## Adjusting biaxial strain in the (001) plane to obtain a given band gap for CuSbS2 (Pnma)

I want to find the biaxial strain in the (001) plane at which CuSbS2 (Pnma) has a band gap of 0.613 eV, within 0.009 eV. For this, I run PBE calculations in VASP. My calculations are restricted to the settings -0.8, 0, +0.8 and +1.6 %, so I cannot evaluate any value in between.

My first calculation is at 0 %, with a result of 0.777 eV. This is too high. With only one run, I cannot tell which way to go, so I try -0.8 % next. It gives 0.805 eV.

That was the wrong direction. Next I take +0.8 %, on the other side, with a result of 0.704 eV. I estimate the target at about +2.24 % with a straight line through the previous two runs. Running at +1.6 %, the nearest setting, I obtain 0.616 eV. This is close enough to 0.613 eV, so no further run is needed.